Task: pick out, from 12 single layers, one with an effective hole mass of 2.79 mₑ (within 0.10 mₑ). The effective hole mass comes from PBEsol runs in Quantum ESPRESSO, one crystal per run. We start from known values. Earlier calculations give the minimum direct gap listed here for each candidate.

| candidate | minimum direct gap (eV) |
|---|---|
| In2SbI | 1.1 |
| WMoO4 | 1.8 |
| Mo3TeS5 | 1.7 |
| ScBCO | 0.4 |
| PdSeO3 | 1.4 |
| MgH2O2 | 3.3 |
| BiSBr | 1.9 |
| Ge4SeS7 | 0.6 |
| ZnSn3O4 | 2.7 |
| GaSBr | 1.5 |
| PtO2 | 2.2 |
| ZrSn2Se3S3 | 0.9 |

We use a rule from earlier results for single layers. A larger minimum direct gap usually comes with a larger effective hole mass. This guides the choice.

1. The first candidate is ZnSn3O4. Its effective hole mass comes out at 4.56 mₑ.
2. The result is above the target. We move to GaSBr, with a smaller minimum direct gap of 1.5 eV. Its result is 0.43 mₑ.
3. The last two results, joined by a straight line, point to a minimum direct gap of roughly 2.2 eV. Next: PtO2 (2.2 eV), result 2.82 mₑ.

This crystal meets the target of 2.79 mₑ. The search is complete.